### Search over strain along [1-100] under uniaxial stress for a target minimum direct gap in Ge5SnN8 (R-3m)

The following runs, performed with HSE06@PBE in GPAW, seek the strain along [1-100] under uniaxial stress that brings the minimum direct gap of Ge5SnN8 (R-3m) to 2.10 eV, with a tolerance of 0.01 eV. Relaxation of the crystal structures had been carried out beforehand with PBE. Calculations are available only at the following settings: -1, 0, +1 and +2 %.

The initial setting is 0 %, and the corresponding result is 2.17 eV.

The result lies above the target. To establish the direction of the trend, a second run is performed at +1 %, with the result 2.09 eV.

This lies within the tolerance around the target of 2.10 eV, and the search ends after two runs.